For NaMgAs (P4/nmm), I look for the pressure at which the minimum direct gap comes to 1.21 eV, within 0.01 eV, using PBEsol in VASP. Keep in mind that the setup allows 0, 0.5, 1 and 2 GPa and nothing else.

At 0 GPa, the first run comes out at 1.01 eV.

A value below the target came from the very first run, which used an extreme setting. Only the settings on the opposite side are left, and 0.5 GPa is tried next, giving 1.06 eV.

Drawing a straight line through the last two results, I expect the target near 2.00 GPa. I run the nearest available setting, 2 GPa, and get 1.21 eV.

That is within the tolerance, and the search stops here.